## Finding the strain along [1-100] under uniaxial stress that gives ZrSn3Se8 (P-3m1) a chosen mean nearest-neighbour distance

Runs in SevenNet with SevenNet-l3i5+D3(BJ) are used to find the strain along [1-100] under uniaxial stress at which the mean nearest-neighbour distance of ZrSn3Se8 (P-3m1) comes to 2.706 Å, to within 0.001 Å. The available settings are -1.5, 0, +1.5 and +3 %, and no others.

Starting at 0 %, the value comes out at 2.713 Å. The value so far is too high. Since stretching a crystal usually moves its atoms apart, the next setting is -1.5 %, on the side this points to. It gives 2.707 Å. That is within the tolerance, so the search ends here.